The aim was a lattice parameter a of 5.162 Å for ZrTi9Ge6 (Amm2), within 0.008 Å, by adjusting the pressure. All runs were PBE calculations in SIESTA 5.4.2. The set-up only allows runs at 0, 3, 6 and 9 GPa, so I can't check any intermediate values.

The first run, at 0 GPa, gave 5.263 Å.

So far the value had come out too high. As pressure usually shortens the lattice parameters, the sensible next step was 3 GPa, and that run gave 5.216 Å.

A linear estimate from the last two points puts the target at roughly 6.4 GPa, so the next run was at 6 GPa, the closest available setting, giving 5.178 Å.

Since the value moved towards the target without reaching it, I carried on in the same direction to 9 GPa, which gave 5.138 Å.

So the search ends without a match. The target, 5.162 Å, falls between the results for the neighbouring settings 6 GPa and 9 GPa, and neither is within the tolerance. The closest result is 5.178 Å, for 6 GPa. On a straight line between the two, the target would be met at about 7.2 GPa.